Matching the electron affinity of SnO (Pmn2_1) to a target through the number of layers

Using Quantum ESPRESSO 7.5 and PBE+D3(BJ), we sought the number of layers at which the electron affinity of SnO (Pmn2_1) comes to 3.269 eV, with a tolerance of 0.030 eV. Runs are available only at 1, 2, 3 and 4 layers.

The run at 2 layers comes first and gives 3.120 eV. This falls short of the target, but a single run cannot show the direction. At 4 layers, the second run yields 3.360 eV.

With the target between the values at 2 layers and 4 layers, a run at 3 layers follows, giving 3.288 eV. The result is within tolerance, which ends the search after three runs.